Screening films that contain oxygen for a target electron affinity

This search aimed to find, among 9 films that contain oxygen, one whose electron affinity came within 0.100 eV of 4.788 eV. Each candidate was calculated in turn with HSE03 using VASP 6.6.1. The structures used here had previously been relaxed with r2SCAN. For each candidate, the band gap from earlier calculations is collected in the table below.

<table>
<tr><th>candidate</th><th>crystal structure</th><th>film</th><th>band gap (eV)</th></tr>
<tr><td>BiVO4(001)</td><td>I4_1/a</td><td>5.8 Å</td><td>3.70</td></tr>
<tr><td>TiSiO4(010)</td><td>Cmmm</td><td>15.7 Å</td><td>2.09</td></tr>
<tr><td>MgZnO2(11-20)</td><td>R3m</td><td>6.5 Å</td><td>3.27</td></tr>
<tr><td>ScOF(010)</td><td>P2_1/c</td><td>5.1 Å</td><td>3.30</td></tr>
<tr><td>HfGeN2O(010)</td><td>Cc</td><td>12.3 Å</td><td>2.71</td></tr>
<tr><td>NbInO4(001)</td><td>P2/c</td><td>7.7 Å</td><td>3.82</td></tr>
<tr><td>Zn2AgBO4(100)</td><td>I-42m</td><td>4.7 Å</td><td>2.28</td></tr>
<tr><td>ZrHfTi2O8(100)</td><td>Imm2</td><td>10.1 Å</td><td>3.00</td></tr>
<tr><td>ZnO(110)</td><td>rock salt</td><td>4.5 Å</td><td>0.17</td></tr>
</table>

In selecting candidates, I relied on the trend found earlier for films that contain oxygen: those with a larger band gap mostly showed a smaller electron affinity. For the first candidate, MgZnO2(11-20), the calculation gave an electron affinity of 3.152 eV. The value fell short of the target, and TiSiO4(010), whose band gap of 2.09 eV was smaller, was calculated next. It gave 6.279 eV. The last two results, joined by a straight line, pointed to a band gap of about 2.65 eV. The nearest remaining candidate, HfGeN2O(010) with 2.71 eV, gave 2.702 eV. A straight line through the last two results gave about 2.35 eV for the band gap at the target. The candidate left closest to this was Zn2AgBO4(100), at 2.28 eV, and it gave 4.738 eV. The search therefore ended with this crystal, which came within the tolerance of the target.